The aim is to find, among 9 crystals that contain vanadium, one with a formation energy of -2.140 eV/atom within 0.070 eV/atom. Candidates are calculated one by one using PBEsol in VASP 6.6.1. The candidates and their volume per atom, as found in earlier calculations, are as follows.

<table>
<tr><th>candidate</th><th>volume per atom (Å³)</th></tr>
<tr><td>LaVBN (P4/nmm)</td><td>13.787</td></tr>
<tr><td>VPt4Si3 (Pm)</td><td>14.849</td></tr>
<tr><td>BiVO4 (P2/m)</td><td>12.677</td></tr>
<tr><td>VTlF8 (Amm2)</td><td>13.523</td></tr>
<tr><td>VPbO3 (cubic perovskite)</td><td>11.399</td></tr>
<tr><td>VO2 (fluorite)</td><td>8.635</td></tr>
<tr><td>TaV2N3 (R32)</td><td>9.210</td></tr>
<tr><td>VNiAs (half-Heusler)</td><td>14.178</td></tr>
<tr><td>Ti2VFe3 (P-3m1)</td><td>12.017</td></tr>
</table>

Earlier results for crystals that contain vanadium show that those with a larger volume per atom mostly have a higher formation energy, and this guides the choice of the next candidate.

1. For the first candidate, VNiAs, the result is -0.210 eV/atom.
2. The result lies above the target. We therefore move to a smaller volume per atom and try TaV2N3 (9.210 Å³), which gives -1.362 eV/atom.
3. Too high. The next choice is VO2, whose volume per atom of 8.635 Å³ is smaller, and it yields -2.170 eV/atom.

That matches the target within the tolerance, and the search stops.